**Memo: which of the crystals that contain barium meets the wanted elastic constant C13**

I want to find which of the 12 crystals that contain barium reaches an elastic constant C13 of 20.27 GPa, within 3.00 GPa. To answer this I calculate one candidate at a time with MACE-MPA-0 in MACE. I collected the volume per atom of the candidates from earlier calculations in the following table.

```
candidate   structure  volume per atom (Å³)
BaCaHf2O6      P4/mmm                14.331
BaMg4          I4/mmm                32.059
BaO2           I4/mmm                17.408
Ba2SrBiP       P4/mmm                40.355
Ba2TiO4        I4/mmm                15.749
BaCa2PbSe      P4/mmm                38.670
BaInAuAs2        P3m1                28.510
BaFeCoAs2       I-4m2                19.770
BaSiSO2        P4/mmm                15.068
BaSrNb2O6      P4/mmm                13.926
BaRuSO2        P4/mmm                16.901
BaSrHf6O12        R3m                13.485
```

Earlier results for crystals that contain barium show that those with a larger volume per atom mostly have a lower elastic constant C13. This relation guides the choice among the candidates.

For Ba2TiO4, the first candidate, I get 71.07 GPa. The value lies above the target, which points to a larger volume per atom. The next candidate is BaMg4, with 32.059 Å³, and it yields 20.38 GPa. That matches the target of 20.27 GPa, and the search ends after two runs.